We search 13 films that contain chlorine for an electron affinity of 0.8 eV, within 0.1 eV. Each candidate needs its own calculation. These use r2SCAN in VASP 6.6.1. The atomic positions and cells had already been relaxed with PBEsol. We start from known values. The table shows the band gap of each candidate, taken from earlier calculations.

```
candidate,crystal structure,film,band gap (eV)
Ba2Ca3Cl10(001),–,"10 Å, Ba at the surface",4.9
SiGe2Cl(001),–,"10 Å, H-capped, Cl at the surface",1.0
Na3Ag2Cl5(001),–,"14 Å, Ag at the surface",2.3
K2BrCl(11-20),R-3m,9.0 Å,4.8
Na3Li2Cl5(001),–,"14 Å, Li at the surface",5.8
Li2AgCl3(010),Immm,13.1 Å,3.5
CaCl2(110),fluorite,9.4 Å,5.2
Cs2AgAuCl4(001),–,"11 Å, Au at the surface",2.0
Li4BrCl3(010),C2/m,9.1 Å,5.5
CaICl(111),–,"8 Å, I at the surface",4.8
BaPbH2Cl2(100),–,"9 Å, Pb at the surface",2.6
Cd2AsCl(11-20),P3m1,8.9 Å,1.0
NaLiCl2(110),P4/mmm,8.1 Å,6.2
```

Earlier data on films that contain chlorine help here. In these, the electron affinity is mostly smaller where the band gap is larger. This tells us which candidate to try.

We begin with CaICl(111), which gives 2.7 eV.

We are above the target. Next is Na3Li2Cl5(001), with a larger band gap of 5.8 eV. Its result is 1.7 eV.

The result is above the target. The next candidate should have a larger band gap. We take NaLiCl2(110), whose band gap is 6.2 eV. It gives 0.9 eV.

The value agrees with 0.8 eV within the tolerance. So this crystal is the one we wanted.